We want to find the biaxial strain in the (001) plane at which ZrHf2TiO8 (P-42m) has an in-plane stress of -6.34 GPa, allowing a tolerance of 1.00 GPa. The calculations use PBEsol in VASP. We were able to run the calculations at -2.4, -1.2, +1.2 and +2.4 %, and at no other settings.

A first calculation at +2.4 % gives a value of 10.11 GPa. With the value too high, the choice of the next setting follows from the fact that more stretching needs more tensile stress. Accordingly, -1.2 % is tried next, and it yields -5.87 GPa. The search is therefore complete after two runs.